**Tuning the volume per atom of Zn3AlPt3Sn (Amm2) by pressure**

The task is to find the pressure at which Zn3AlPt3Sn (Amm2) has a volume per atom of 15.3 Å³, to within 0.1 Å³. The calculations use PBE in VASP 6.6.1. The calculations can be set up for the following settings and no others: 0, 3, 6 and 12 GPa.

At 0 GPa, the first calculation yields 16.0 Å³. It is known that pressure lowers the volume per atom. The value so far is too high, so the next run uses 6 GPa, with a result of 15.3 Å³. The deviation from the target of 15.3 Å³ is within the tolerance, so no further runs are needed.